The bulk modulus of crystals that contain niobium and the choice of a candidate

Which of 11 crystals that contain niobium has a bulk modulus of 145 GPa, within 10 GPa? The bulk modulus is calculated with PBEsol in the unnamed plane-wave code, one candidate at a time.

The volume per atom of every candidate is known from previous calculations and is tabulated as follows.

| candidate | volume per atom (Å³) |
|---|---|
| Ti2TaNbN4 (Cmmm) | 9.9 |
| Ti2NbPt (Heusler) | 15.5 |
| Nb2RuMo (P4/mmm) | 15.9 |
| Ba2NbBiO6 (P4/mmm) | 15.6 |
| Nb3AsP2 (C2) | 16.1 |
| NbMoN2 (Pnnm) | 10.2 |
| NbPt2 (I4/mmm) | 15.9 |
| Na2Nb4O11 (C2/m) | 14.6 |
| HfTaNbC3 (P3m1) | 11.4 |
| Nb3Te4 (P6_3/m) | 25.3 |
| ZrTaNbVC4 (R3m) | 10.8 |

Within crystals that contain niobium, earlier data show that crystals with a larger volume per atom mostly have a lower bulk modulus. This is used to direct the search. First, Nb2RuMo is calculated, giving 245 GPa. As the value is above the target, Nb3AsP2 is tried next, having a larger volume per atom (16.1 Å³). It yields 193 GPa. The value lies above the target. The next candidate has a larger volume per atom: Nb3Te4, at 25.3 Å³, which gives 69 GPa. Status: no match. Wanted volume per atom: between 16.1 Å³ and 25.3 Å³, as inferred from the results so far and the search rule. Untried candidates in that range: none. Closest result: Nb3AsP2, 193 GPa.